Among 13 crystals that contain tin, the search is for a crystal with a density of 2.7 g/cm³, allowing 0.3 g/cm³. Each candidate's density is computed in turn with PBEsol in GPAW 26.7.0. Each candidate's mean atomic mass is known from the outset and appears in the table below.

```
candidate          structure  mean atomic mass (u)
Ba2SnS3                P-3m1                    82
InCuAgSn                P3m1                   101
Cu2ZnSnS4             Pmn2_1                    55
SnSiO3      cubic perovskite                    39
Ni6Sn2B                P-62m                    67
LuNi4Sn                F-43m                    88
CuSn2                   Cmmm                   100
Si14GeSn               P-42m                    37
Mg2Cu2SnSb            Pmn2_1                    69
Ag2AuSn                P-6m2                   133
ZrSnO4                    Pc                    46
LiCdAuSn               F-43m                   109
HfSiSn2O8                R3m                    48
```

For crystals that contain tin, earlier work suggests a general tendency: where the mean atomic mass is higher, the density is mostly higher as well. The search makes use of this. Calculated first, InCuAgSn has a density of 8.1 g/cm³. The last result lies above the target, which points to a crystal with a lower mean atomic mass. SnSiO3, at 39 u, produces 6.5 g/cm³. The result exceeds the target, and the search turns to a lower mean atomic mass. The choice is Si14GeSn, at 37 u, which yields 2.9 g/cm³. This is the crystal the search was meant to find, and it took three runs to reach it.